Search over biaxial strain in the (001) plane for a chosen band gap of SnC (zinc blende)

I looked for the biaxial strain in the (001) plane that gives SnC (zinc blende) a band gap of 0.81 eV, allowing 0.01 eV either way. The calculations use PBEsol in VASP 6.6.1. The available runs cover -1.5, 0, +1.5 and +3 % and nothing in between.

Starting at +1.5 %, I obtain 0.58 eV.

Since the result is too low and one point gives no direction, I add a run at -1.5 %. It gives 0.81 eV.

This lies close enough to the target of 0.81 eV, and I stopped after two runs.